## The mean nearest-neighbour distance of Mg2CdAg (Heusler) as a function of pressure

At what pressure is the mean nearest-neighbour distance of Mg2CdAg (Heusler) equal to 2.8136 Å, within 0.0050 Å? We settle this with PBEsol calculations in VASP. Only the settings 0, 2, 4 and 8 GPa can actually be computed here.

The first run, at 0 GPa, gives 2.9070 Å.

We are too high at the moment. Recall that pressure usually brings the atoms closer together. Following that, we try 4 GPa next, which gives 2.8531 Å.

Going by a straight line through the two latest runs, the target sits at about 6.9 GPa. We run at 8 GPa and obtain 2.8106 Å.

This is within the tolerance, and no further runs are needed.